The search covers 11 strontium-doped crystals. Target: a change in volume per atom of 3.91 %, within 0.10 %. Each run is one r2SCAN calculation in the unnamed code for one candidate.

From earlier calculations, the distance to the site's neighbours of each candidate is known:

```
candidate  crystal structure                                                               defect  mean distance to neighbours (Å)
AcBa3               P6_3/mmc                                           Sr-doped, cell of 24 atoms                            4.321
ScCu2N2Cl              P-6m2                                           Sr-doped, cell of 24 atoms                            2.463
ThTc2Si2              I4/mmm  Sr-doped, +1.6% biaxial strain in the (001) plane, cell of 25 atoms                            3.323
InSb             zinc blende                                           Sr-doped, cell of 32 atoms                            3.146
ThSc3As4               Pm-3m                                           Sr-doped, cell of 32 atoms                            2.857
Y2Si2O7                 C2/m                                           Sr-doped, cell of 33 atoms                            2.528
K4ZnP2                  R-3m                                           Sr-doped, cell of 28 atoms                            3.623
CaCu2O3                 Pmmn                                           Sr-doped, cell of 48 atoms                            2.530
YP5                   P2_1/m                                           Sr-doped, cell of 36 atoms                            3.131
K2NbSbO6                Pmm2                                           Sr-doped, cell of 40 atoms                            2.777
Ca2NbBiO6               Amm2                                           Sr-doped, cell of 40 atoms                            2.518
```

Earlier results for strontium-doped crystals show that a larger distance to the site's neighbours mostly goes with a smaller change in volume per atom. This guides the choice.

1. First candidate: Sr-doped AcBa3. Result: -0.58 %.
2. This is too low. So the next crystal should have a smaller distance to the site's neighbours. We take Sr-doped CaCu2O3, with distance to the site's neighbours 2.530 Å. It gives 1.05 %.
3. Too low. We move to a smaller distance to the site's neighbours and pick Sr-doped ScCu2N2Cl, whose distance to the site's neighbours is 2.463 Å. This gives 3.91 %.

That matches the target. The search stops here.